The task is to find the strain along [0001] under uniaxial stress at which Si7GeC8 (P3m1) has an effective hole mass of 0.622 mₑ, within 0.003 mₑ. The runs use PBE in ABINIT. Only the following settings are available: -2.25, -1.5, -0.75 and 0 %.

To begin, 0 % is tried, giving 0.612 mₑ.
Result of the first run: too low, at an extreme setting. That leaves the settings on one side only. Next: −1.5 %, which gives 0.657 mₑ.
The target lies between the results at −1.5 % and 0 %, so −0.75 %, between the two, comes next and gives 0.628 mₑ.
The target of 0.622 mₑ lies between the results for −0.75 % and 0 %, which are neighbouring settings, but neither result is within the tolerance. The closest is −0.75 %, with 0.628 mₑ. A straight line between the two results reaches the target at about −0.47 %.